This search concerns Ba2LaTaO6 (R-3). We want its maximum zone-centre phonon frequency without LO shift to come to 730.9 cm⁻¹, within 0.5 cm⁻¹, by choosing the strain along [1-100] under uniaxial stress. Each setting is calculated with MACE-MPA-0 in MACE. Settings in between cannot be run. The allowed settings are 0, +0.8, +1.6 and +2.4 %.

The first setting tried is 0 %. It yields 740.0 cm⁻¹. The first run sits at one end of the available settings. Its value is too high. Settings on one side remain to be tried. Next comes +1.6 %, with a result of 733.5 cm⁻¹. A straight line through the last two runs reaches the target at about +2.24 %. The nearest available setting is +2.4 %. It gives 730.9 cm⁻¹. This value is close enough to the target. No further runs are needed.

The table below lists all runs described above, in the order in which they were made.

```
strain (%)  max. phonon at Γ, no LO shift (cm⁻¹)
0                                          740.0
1.6                                        733.5
2.4                                        730.9
```